# Screening crystals of space group P4/mmm for a given maximum zone-centre phonon frequency without LO shift

The aim is to find, among 11 crystals of space group P4/mmm, one whose maximum zone-centre phonon frequency without LO shift equals 219.28 cm⁻¹ within 20.00 cm⁻¹. Candidates are calculated one at a time with MACE-MPA-0, using MACE. Values of mean nearest-neighbour distance for all candidates, known from earlier calculations, are collected in the table below.

\begin{tabular}{lr}
\hline
candidate & mean nearest-neighbour distance (Å) \\
\hline
NaCa2Ta3O10 & 2.076 \\
TiCdCo6C2 & 2.042 \\
Cs2NbSbO6 & 2.254 \\
Fe4Co3Pd & 2.481 \\
Ba2TaPbO6 & 2.258 \\
Ca3ZrTi2O9 & 2.113 \\
CsTlI2 & 3.828 \\
MgTiCo6C2 & 2.022 \\
Cr2Fe2C & 2.024 \\
Cu2AgIr & 2.640 \\
CoNi2Cu4Pt & 2.548 \\
\hline
\end{tabular}

Among crystals of space group P4/mmm, a larger mean nearest-neighbour distance mostly goes with a lower maximum zone-centre phonon frequency without LO shift, according to earlier results. The search uses this trend. For CsTlI2, the first candidate, the maximum zone-centre phonon frequency without LO shift comes out as 75.05 cm⁻¹. To raise the result, we select Cu2AgIr, with a smaller mean nearest-neighbour distance of 2.640 Å. Its value is 219.53 cm⁻¹. With a result matching 219.28 cm⁻¹, this crystal is the one sought, identified after two runs.